## Which value of the pressure brings AlPO4 (P3_121) to the wanted density

To see where the density of AlPO4 (P3_121) comes to 3.17 g/cm³ within 0.04 g/cm³, I varied the pressure and calculated each case with PBEsol in VASP 6.6.1. Of all the settings, only 0, 5, 10 and 15 GPa are open to me for runs.

I started at 5 GPa and got 2.92 g/cm³. The last result was too low, and since pressure raises the density, 15 GPa was the sensible next setting. That run gave 3.38 g/cm³. A linear estimate from the two latest runs gives about 10.4 GPa. The nearest available setting is 10 GPa, and there the result was 3.17 g/cm³. This meets the target of 3.17 g/cm³ within the tolerance, and I ended the search after three runs.

The table below collects the runs described above, in the order in which I made them.

| pressure (GPa) | density (g/cm³) |
|---|---|
| 5 | 2.92 |
| 15 | 3.38 |
| 10 | 3.17 |